## Determination of the share of P replaced by As that yields a prescribed effective electron mass in Mg3P2 (Pn-3m)

At which share of P replaced by As does the effective electron mass of Mg3P2 (Pn-3m) come to 0.090 mₑ, within 0.003 mₑ? This is determined below with PW91 in GPAW 26.7.0. The settings considered here are restricted to 0, 25, 50, 75 and 100 %.

An initial run is made at 25 % and results in 0.302 mₑ. The value is too high. To determine which way the setting should be changed, a further run is performed at 50 %, which gives 0.295 mₑ. Since the target was approached but not reached, the setting is moved further, to 75 %, resulting in 0.097 mₑ. The last step went in the right direction but not far enough, so 100 % is tried next. It gives 0.080 mₑ. The search therefore ends without a suitable setting. Although 0.090 mₑ is bracketed by the results for 75 % and 100 %, neither is close enough. 75 % comes nearest, giving 0.097 mₑ. By linear interpolation, the target would be reached at about 85 %.